The task: among 10 crystals of space group P-6m2 that contain silver, find one with a formation energy of 0.252 eV/atom, within 0.040 eV/atom. Each candidate takes a PET-OMat-S calculation in UPET, run one after another. We start from the mean nearest-neighbour distance values of the candidates, which come from earlier calculations:

| candidate | mean nearest-neighbour distance (Å) |
|---|---|
| Cu7Ag | 2.39 |
| Cu2AgSb | 2.59 |
| Ag3Rh | 2.84 |
| InAgAu3Bi | 2.88 |
| Sr2AgAuBi2 | 3.10 |
| Sr2AgAuSb2 | 3.01 |
| Sr2AgAuAs2 | 2.88 |
| Ag3Au3Sb2 | 2.98 |
| Sr2AgAuP2 | 2.79 |
| CuAgSn2 | 2.69 |

Among crystals of space group P-6m2 that contain silver, a larger mean nearest-neighbour distance mostly goes with a lower formation energy, according to earlier results. This helps us choose.

First comes Sr2AgAuBi2: -0.652 eV/atom. That is too low, so the next crystal should have a smaller mean nearest-neighbour distance: CuAgSn2, with 2.69 Å. It gives 0.013 eV/atom. From the last two results, a linear estimate gives a mean nearest-neighbour distance of about 2.54 Å. We take Cu2AgSb, the nearest remaining crystal at 2.59 Å, and get 0.165 eV/atom. Too low. We pick a crystal with a smaller mean nearest-neighbour distance, Cu7Ag (2.39 Å), and get 0.270 eV/atom. This is the crystal we were looking for.